## Selecting from crystals of three elements by maximum zone-centre phonon frequency without LO shift

I wanted to find which of 11 crystals of three elements has a maximum zone-centre phonon frequency without LO shift of 361 cm⁻¹, within 30 cm⁻¹, calculating the maximum zone-centre phonon frequency without LO shift for one candidate at a time with LDA in VASP 6.6.1.

The table below gives the volume per atom of each candidate, taken from earlier calculations.

\begin{tabular}{lr}
\hline
candidate & volume per atom (Å³) \\
\hline
ZrHfN2 (P4/mmm) & 11.4 \\
Zn3SiTe (Pmmm) & 20.5 \\
Ti4CN3 (Pmmm) & 9.2 \\
ZrHfO4 (Cmmm) & 12.3 \\
Mg5SeS4 (I4/mmm) & 17.5 \\
ZrSi7C8 (P3m1) & 10.8 \\
Si2CO6 (C2) & 10.1 \\
K3NaS2 (Fd-3m) & 28.0 \\
TiAl4Cu (I4/mmm) & 17.8 \\
Mg3Zn2O5 (C2/m) & 9.2 \\
LiMgBi (half-Heusler) & 24.7 \\
\hline
\end{tabular}

To choose among the candidates, I rely on earlier results for crystals of three elements, which show that those with a larger volume per atom mostly have a lower maximum zone-centre phonon frequency without LO shift.

I began with TiAl4Cu, whose maximum zone-centre phonon frequency without LO shift I calculated as 419 cm⁻¹.

Since the value exceeds the target, I took Zn3SiTe, whose volume per atom is larger at 20.5 Å³. The result was 366 cm⁻¹.

That matches the target of 361 cm⁻¹ within the tolerance, so this is the crystal I was after.